### Determination of the biaxial strain in the (111) plane yielding a specified density for CsClO4 (F-43m)

For CsClO4 (F-43m), the biaxial strain in the (111) plane that brings the density to 2.843 g/cm³ within 0.007 g/cm³ was sought through calculations with SevenNet-l3i5 in SevenNet. Only the values 0, +1.2, +2.4 and +3.6 % can be sampled in the calculations.

Initially, a value of 2.927 g/cm³ was obtained at 0 %.

The result up to this point was too high. This, together with the fact that stretching a crystal usually lowers its density, led to +2.4 % being calculated next, and 2.862 g/cm³ was obtained.

By a linear estimate, the target is reached at about +3.1 %. The run at the nearest setting, +3.6 %, yielded 2.828 g/cm³.

Between +2.4 % and +3.6 %, two neighbouring settings, the target of 2.843 g/cm³ is passed, but neither result lies within the tolerance. The nearer one belongs to +3.6 % and amounts to 2.828 g/cm³. On a straight line between the two, the target would be reached at about +3.1 %.